### Finding a target Young's modulus among crystals that contain strontium

Which of 10 crystals that contain strontium has a Young's modulus of 250 GPa, within 7 GPa? We calculate the Young's modulus with PBE in the unnamed plane-wave code, one candidate at a time.

The next table collects the mean nearest-neighbour distance for each candidate, as found in earlier calculations.

```
candidate         structure  mean nearest-neighbour distance (Å)
Sr3LiSbO6              R-3c                                 2.17
SrLa2O4                Cmcm                                 2.42
SrZrO3     cubic perovskite                                 2.26
BaSrHf2O6              Cmmm                                 2.23
BaSrSi4              C222_1                                 2.71
SrAg2Hg                Cmcm                                 2.99
SrCaO2                 R-3m                                 2.49
Sr3AlN3              P6_3/m                                 2.15
BaSrGe2O6            P4/mmm                                 2.10
Sr2ZrMnO6            P4/mmm                                 2.12
```

Among crystals that contain strontium, a larger mean nearest-neighbour distance mostly goes with a lower Young's modulus, according to earlier results. This guides our next pick. Our first choice, Sr3AlN3, yields 84 GPa. Too low. A smaller mean nearest-neighbour distance should help, so we try BaSrGe2O6 (2.10 Å) and get 262 GPa. That is too high, so we turn to a crystal with a larger mean nearest-neighbour distance: Sr2ZrMnO6, with 2.12 Å. It gives 247 GPa. This is the crystal we are looking for, so the search stops here.